## Matching a target transverse speed of sound across crystals that contain oxygen

For 9 crystals that contain oxygen, MACE-MPA-0 calculations in MACE 0.3.16 determine the transverse speed of sound one crystal at a time until one matches 2.9 km/s within 0.1 km/s. The table below shows the volume per atom of each candidate, as found in earlier calculations.

```
candidate,volume per atom (Å³)
Ti2GeSnO8 (P-1),10.898
Ca8Bi4SO (Cmmm),29.665
La3ScO6 (R3),17.826
Zr5C2O3 (R-3m),12.734
Al2SiSnO6 (R3),10.209
HfNbO4 (Pmn2_1),20.548
TiWO4 (P2_1/c),11.549
Zr2GeO6 (P-3m1),10.736
BaSrCd2As4O14 (P1),14.986
```

For crystals that contain oxygen, earlier results link a larger volume per atom to a lower transverse speed of sound in most cases, and the choice of the next candidate follows this trend. The first candidate is Ti2GeSnO8, with a transverse speed of sound of 4.4 km/s. To bring the value down, the next candidate is HfNbO4, with a larger volume per atom of 20.548 Å³. It gives 1.9 km/s. From a straight line through the last two points, the target lies at a volume per atom near 16.688 Å³. The nearest remaining crystal, La3ScO6 at 17.826 Å³, returns 2.9 km/s. This crystal meets the target, and the search ends.